At which biaxial strain in the (100) plane does the band gap of NaSb (P2_1/c) equal 0.370 eV, within 0.007 eV? RPBE calculations in SIESTA are used to answer this. The geometries were taken from earlier relaxations with r2SCAN. Runs are available at -2.4, -1.6, -0.8 and 0 % and at no intermediate or further settings.

Starting at 0 %, the calculated value is 0.435 eV.

With the first run at the edge of the range giving too high a value, the search could only move in one direction. -0.8 % was therefore used next and gave 0.407 eV.

From the last two runs, a linear estimate gives roughly -1.86 %. The next run is therefore at -1.6 %, the nearest possible setting, and gives 0.384 eV.

Drawing a straight line through the last two points puts the target near -2.09 %. The run at -2.4 %, the nearest available setting, gives 0.351 eV.

The search ends without a setting that fits. Between -2.4 % and -1.6 %, two neighbouring settings, the result passes 0.370 eV, yet neither is close enough. The best is -1.6 % at 0.384 eV. Interpolating linearly gives about -1.94 % for the target.